## Search among cerium-doped crystals for a specified change in volume per atom

The question addressed here is which of 15 cerium-doped crystals reaches a change in volume per atom of 5.31 %, with a tolerance of 0.20 %. It is answered by calculating the change in volume per atom with PBEsol in the unnamed code, candidate by candidate. The distance to the site's neighbours of each candidate is known from earlier calculations and is listed below.

```
candidate  crystal structure                      defect  mean distance to neighbours (Å)
WSi2                  I4/mmm  Ce-doped, cell of 27 atoms                             2.74
TiO2                P4_2/mnm  Ce-doped, cell of 24 atoms                             2.20
HfN                rock salt  Ce-doped, cell of 32 atoms                             2.36
SrTiO3      cubic perovskite  Ce-doped, cell of 40 atoms                             2.11
ZrO2                  P2_1/c  Ce-doped, cell of 24 atoms                             2.26
HfO2                  P2_1/c  Ce-doped, cell of 24 atoms                             2.26
Nb                       bcc  Ce-doped, cell of 32 atoms                             2.86
Mo                       bcc  Ce-doped, cell of 32 atoms                             2.72
Ta2O5                   C2/c  Ce-doped, cell of 42 atoms                             2.22
Y2O3                    Ia-3  Ce-doped, cell of 40 atoms                             2.35
CaF2                fluorite  Ce-doped, cell of 24 atoms                             2.44
TiN                rock salt  Ce-doped, cell of 32 atoms                             2.25
MoN                 P6_3/mmc  Ce-doped, cell of 32 atoms                             2.34
BaTiO3                  Amm2  Ce-doped, cell of 30 atoms                             2.72
Al2O3                   Pbcn  Ce-doped, cell of 40 atoms                             2.29
```

Previous results for cerium-doped crystals suggest that the change in volume per atom is mostly smaller when the distance to the site's neighbours is larger, and the candidates are chosen accordingly.

For the first candidate, Ce-doped Nb, the calculation yields 0.68 %.

This lies below the target. With its smaller distance to the site's neighbours of 2.44 Å, Ce-doped CaF2 is calculated next and gives 3.77 %.

The straight line defined by the last two results meets the target at a distance to the site's neighbours of approximately 2.23 Å. The next calculation is therefore for Ce-doped Ta2O5, whose distance to the site's neighbours of 2.22 Å is the closest available, and it gives 2.54 %.

With Ce-doped Ta2O5, the value departs from the target rather than approaching it, so the distance to the site's neighbours cannot be the sole guide. The search is continued. With the value too low, Ce-doped SrTiO3 is chosen next for its smaller distance to the site's neighbours of 2.11 Å. The calculation returns 5.28 %.

This lies within the tolerance around the target of 5.31 %, so this crystal is the one sought. The search required four runs.